The aim is to find the biaxial strain in the (0001) plane at which the volume per atom of GaBSbAs (R3m) reaches 21.042 Å³ within 0.040 Å³. Each run uses PBEsol in Quantum ESPRESSO. Only the settings 0, +0.8, +1.6 and +2.4 % are available for calculation.

Run 1 is at +1.6 % and gives 20.795 Å³. The search has so far given a value that is too low. We used the fact that stretching a crystal usually gives it more volume to choose the next setting. That setting is +2.4 %. The result is 21.070 Å³. This result matches the target of 21.042 Å³ within the tolerance. The search ends here, after two runs.